## Tuning the minimum optical phonon frequency of MgZnO2 (P3m1) by biaxial strain in the (0001) plane

Calculations with PBE, carried out in VASP, are used to find the biaxial strain in the (0001) plane that brings the minimum optical phonon frequency of MgZnO2 (P3m1) to 130 cm⁻¹, within 1 cm⁻¹. Calculations are available only at the following settings: -1.5, 0, +1.5 and +3 %.

At −1.5 %, the starting point, the result is 126 cm⁻¹. Too low a value at the very first setting, which lies at one end of the range, leaves settings on one side only. Of these, +1.5 % is tried next and gives 134 cm⁻¹. A straight line through the last two runs reaches the target at about 0.0 %. The nearest available setting is 0 %, which gives 130 cm⁻¹. With that, the result lies within the tolerance, and the search stops after three runs.

In the table that follows, each run is given in the order it was carried out.

```
strain (%),min. optical phonon at Γ (cm⁻¹)
-1.5,126
1.5,134
0,130
```